I want to find the pressure at which Sc2Ge2O7 (C2/m) has a lattice parameter b of 8.5339 Å, to within 0.0200 Å. The runs use PBEsol in VASP. The setup allows runs at 0, 3, 6, 9 and 12 GPa, with no settings in between or beyond these.

Starting at 12 GPa, the calculation gives 8.2811 Å. The value so far is too low. Since pressure usually shortens the lattice parameters, the next run moves to 6 GPa, which gives 8.5297 Å. The result is within the tolerance, so no further runs are needed. The search took two runs in total.